# Memo: biaxial strain in the (001) plane needed to reach a target mean nearest-neighbour distance for SnSiO4 (Cmmm)

Target: a mean nearest-neighbour distance of 1.831 Å for SnSiO4 (Cmmm), within 0.002 Å. The setting varied is biaxial strain in the (001) plane, and the mean nearest-neighbour distance is calculated with PBEsol using VASP. Only the following settings can be checked: -2, -1, 0, +1 and +2 %.

First, at 0 %: 1.839 Å. The value so far is too high. Since stretching a crystal usually moves its atoms apart, the next run moves to -1 %, which gives 1.831 Å. With 1.831 Å at -1 %, the target is reached in two runs.